Finding the biaxial strain in the (0001) plane that gives WS2 (P6_3/mmc) a target minimum direct gap

Using rSCAN as run in Quantum ESPRESSO, calculations are performed for WS2 (P6_3/mmc) at several values of the biaxial strain in the (0001) plane until its minimum direct gap lies within 0.030 eV of 2.193 eV. All structures entering these calculations had previously been relaxed with PBE+D3(BJ). It should be kept in mind that the runs are restricted to the settings -2, -1, 0, +1 and +2 %.

As a starting point, a run at 0 % yields 1.910 eV. This is too low, and a single run does not show which way the setting should move, so a second run is made at -2 %. It gives 2.205 eV. This is close enough to the target to end the search, which took two runs in total.